Sought: the biaxial strain in the (001) plane that gives GeO2 (rutile) an isotopically pure lattice thermal conductivity at 300 K of 47.0 W/(m K), within 0.6 W/(m K). All runs were made with PBEsol in Quantum ESPRESSO 7.5. No settings other than -1.6, -0.8, 0, +0.8 and +1.6 % were considered in the calculations.

First, a run at 0 % is performed, giving 41.7 W/(m K). This is too low, and the direction cannot be told from one run, so a second run is made at -0.8 %, giving 44.6 W/(m K). A straight line through the last two runs reaches the target at about -1.46 %. The nearest available setting is -1.6 %, which gives 47.3 W/(m K). The target 47.0 W/(m K) is thereby reached within the tolerance, and no further runs were made.